To find where the transverse speed of sound of NaF (rock salt) comes to 2.33 km/s, within 0.07 km/s, we vary the share of F replaced by Br and calculate each setting with PBEsol in VASP. Only the settings 0, 25, 50, 75 and 100 % are available for calculation.

A first calculation at 75 % yields 2.10 km/s.

That is too low, and one run does not show which way to go, so we try 50 %. It gives 2.32 km/s.

This one is within the tolerance, and the search finishes.